The lattice parameter c of BaAl4 (I4/mmm) should come to 11.1535 Å, within 0.0090 Å. I searched for the pressure that does this, using r2SCAN in VASP 6.6.1. The calculations can only be done at 0, 1, 2 and 4 GPa, so those are the values to pick from.

The starting point was 0 GPa, which gave 11.3326 Å. The value is too high. From physics, pressure usually shortens the lattice parameters. So the next run uses 2 GPa. The result is 11.2352 Å. Drawing a straight line through the last two points gives about 3.7 GPa. The closest I could run was 4 GPa, which gave 11.1501 Å. This lies within the tolerance of the target. The search took three runs.

Below is each run I described, in the same order.

```
pressure (GPa)    c (Å)
0               11.3326
2               11.2352
4               11.1501
```